**The pressure at which Sn (diamond) reaches a target volume per atom**

The question is which pressure gives Sn (diamond) a volume per atom of 34.4 Å³, within 0.1 Å³. It is answered by calculations with r2SCAN, carried out in GPAW 26.7.0. Calculations are available only at the following settings: 0, 0.5, 1 and 2 GPa.

The first setting tried is 0 GPa, and the value there is 35.2 Å³.

As the result to date is too high, and because pressure lowers the volume per atom, the search moves to 1 GPa. This gives 34.4 Å³. That is within the tolerance: 1 GPa gives 34.4 Å³, and two runs were needed in all.